At which share of S replaced by Se does the lattice parameter b of BiSCl (Pnma) come to 4.030 Å? We accept results within 0.001 Å. The calculations use vdW-DF-C09 in SIESTA 5.4.2. The runs are limited to 0, 25, 75 and 100 %.

The first run is at 0 %. It gives 4.016 Å.

The search started at one end of the range, and the result was too low. That leaves only the settings on one side. I chose 75 % for the next run. The result was 4.030 Å. This is within the tolerance, and the search is finished.